# Choice of share of Ge replaced by Si for a required linear thermal expansion coefficient at 300 K in BaAlGeH (P3m1)

Task: find the share of Ge replaced by Si at which the linear thermal expansion coefficient at 300 K of BaAlGeH (P3m1) reaches 14.3 ×10⁻⁶/K, within 0.1 ×10⁻⁶/K. Calculations use PET-OMAD-S in UPET 0.3.1. We can run at 0, 33.3, 66.7 and 100 % and at no other setting.

First run, at 33.3 %: 14.6 ×10⁻⁶/K. Above target. We try 0 % to learn which way to move. It gives 15.2 ×10⁻⁶/K. Wrong direction. We move to the other side, to 66.7 %. Result: 13.9 ×10⁻⁶/K. The target 14.3 ×10⁻⁶/K sits between the results for 33.3 % and 66.7 %. These settings are neighbours, and no setting lies between them. Neither result is within the tolerance. Best result: 14.6 ×10⁻⁶/K, from 33.3 %. Estimated crossing point on a straight line: about 48 %.